This part searches for a value of the strain along [010] under uniaxial stress that brings the density of Si3Ge5Sn2 (Imm2) to 4.793 g/cm³. Results within 0.006 g/cm³ count as a match. The method is PBEsol, and the program is GPAW. The set of possible settings is -1.5, 0, +1.5 and +3 %, and no others can be run.

A first run is made at 0 %. It gives 4.748 g/cm³.

So far the result is too low. Since stretching a crystal usually lowers its density, the next setting should be -1.5 %. The run with -1.5 % gives 4.790 g/cm³.

This result is within the tolerance of the target. The search ends here.